Among 12 crystals that contain zinc, which one has a Debye temperature of 261 K? The tolerance is 5 K. Candidates are calculated one after another with PET-MAD-S 1.6 in UPET 0.3.1. Below, the candidates are listed with their known mean atomic mass.

| candidate | structure | mean atomic mass (u) |
|---|---|---|
| Zn2BeS3 | P3m1 | 39 |
| Zn3Cd2SeS4 | I-4m2 | 63 |
| Zn5Hg3SeS7 | P3m1 | 77 |
| Zn2CdHg2S5 | Imm2 | 80 |
| Zn3Hg2SeS4 | R3m | 80 |
| Zn2CdHgS4 | Cm | 72 |
| ZnCd5TeSe5 | Cm | 96 |
| Li4Zn4Sb3P | P-43m | 57 |
| ZnCd2HgTe2Se2 | Pc | 113 |
| BaZn2TeC | P3m1 | 82 |
| ZnCu2Hg | Pmmm | 98 |
| Zn4TeSe2S | Pmm2 | 72 |

Within crystals that contain zinc, the mean atomic masses and Debye temperatures from earlier results mostly move in opposite directions. A higher mean atomic mass thus points to a lower Debye temperature. This guides which candidate is tried next.

We start with Li4Zn4Sb3P. The calculation gives 326 K. This is too high. A crystal with a higher mean atomic mass is next: Zn5Hg3SeS7, with 77 u. It gives 238 K. This is too low. A crystal with a lower mean atomic mass is next: Zn2CdHgS4, with 72 u. It gives 235 K. Against the trend, Zn2CdHgS4 gives a result further from the target. The search goes on, with mean atomic mass as a guide but not a rule. Since the result is too low, the next candidate has a lower mean atomic mass. This is Zn3Cd2SeS4, at 63 u, and it gives 263 K. This matches the target of 261 K within the tolerance. It is the crystal that was sought.